## Finding the pressure that gives Ba2SrO3 (P-3m1) the desired band gap

The aim here is to find the pressure at which the band gap of Ba2SrO3 (P-3m1) reaches 2.146 eV within 0.008 eV, using PBEsol calculations in SIESTA. Runs are available at 0, 1, 2, 3 and 4 GPa and at no other settings, which means the setting in question can only be one of these.

The search begins at 1 GPa, where the result is 2.227 eV. Since the value is too high and one run cannot indicate the direction, a second calculation is carried out at 0 GPa, with a result of 2.270 eV.

A linear estimate from the last two results places the target near 2.9 GPa. The closest setting available is 3 GPa, where the value is 2.143 eV. After three runs, the setting 3 GPa gives 2.143 eV and thus meets the target of 2.146 eV.